Finding a crystal with a chosen minimum direct gap among crystals that contain boron

Which of 11 crystals that contain boron has a minimum direct gap of 0.917 eV, within 0.100 eV? We calculate the minimum direct gap with PBE in CP2K 2026.2, one candidate at a time.

Here are the values of formation energy for the candidates, known from earlier calculations.

```
candidate           formation energy (eV/atom)
ScBO3 (Pmmn)                             −2.91
AlGaBN3 (C222_1)                         −0.84
Ca3BPO3 (P6_3/mmc)                       −2.36
B5Sb3As2 (R3m)                            0.30
GaB2Sb2As (Imm2)                          0.19
Sc2InBN4 (R-3m)                          −0.44
Sr3BPO3 (P6_3/mmc)                       −2.32
Al2B3Sb5 (C2)                             0.29
B7As2P3N2 (Imm2)                         −0.11
AlGa2BP4 (Pm)                            −0.35
Na2ZrAlBO6 (R3m)                         −2.49
```

Earlier results for crystals that contain boron show that those with a higher formation energy mostly have a smaller minimum direct gap. We use this to guide the choice among the candidates.

First up is AlGaBN3. Its minimum direct gap is 3.481 eV. We are too high, which points to a crystal with a higher formation energy. With 0.30 eV/atom, B5Sb3As2 fits, and it gives 0.855 eV. With that, this crystal meets the target of 0.917 eV, and no further candidates need checking.